We looked among 11 crystals of space group Cm for one whose band gap came to 2.1 eV, within 0.1 eV, calculating one candidate after another with HSE06@PBE in GPAW. All crystal structures had been relaxed beforehand using PBEsol.

The table gives the mean atomic mass of each candidate, known in advance.

```
candidate     mean atomic mass (u)
CsRb3Se6                      86.3
MgGeO3                        29.0
HfIn2GeO7                     53.9
Al3Ga3InSb7                   89.8
Zn2Cd4Te3Se3                 100.0
CaGaTlN2                      68.4
Y2HfSiO7                      45.1
Al2In6SbAsP6                  70.3
CsNa3Se6                      67.6
Si13Ge                        31.3
CsK3Se6                       72.4
```

The choice of candidates drew on a pattern seen earlier in crystals of space group Cm: where the mean atomic mass was higher, the band gap was mostly smaller.

The first candidate was Si13Ge, with a band gap of 1.1 eV.

Too low, and the search moved to a lower mean atomic mass, choosing MgGeO3 (29.0 u), which gave 2.0 eV.

That was close enough to 2.1 eV, so this crystal was the one the search had been looking for. It took two runs.